Which of 12 crystals of space group P3m1 reaches a density of 4.43 g/cm³, within 0.10 g/cm³? To answer this, I computed the density of one candidate at a time with MACE-MPA-0+D3(BJ) in MACE. The following table lists the mean atomic mass, already known for every candidate.

| candidate | mean atomic mass (u) |
|---|---|
| Mg3ZnSe4 | 57 |
| W2TeSeS2 | 106 |
| GaIn3S4 | 68 |
| SiGe2PbO8 | 42 |
| YInO3 | 50 |
| Al6SbAs5 | 55 |
| CdHg2S3 | 102 |
| ZnS | 49 |
| Zn3Hg3Te5O | 121 |
| Ga3InSe2S2 | 68 |
| WMoSe2S2 | 84 |
| HfSnSe3S | 94 |

The choice of candidates was guided by earlier results for crystals of space group P3m1, in which a higher mean atomic mass was mostly accompanied by a higher density. I started the search with Mg3ZnSe4, whose density came out as 3.73 g/cm³. That is too low. Moving to a higher mean atomic mass, I calculated GaIn3S4, whose mean atomic mass is 68 u, and found 4.36 g/cm³. This matches the target of 4.43 g/cm³ within the tolerance, so the search ended here after two runs.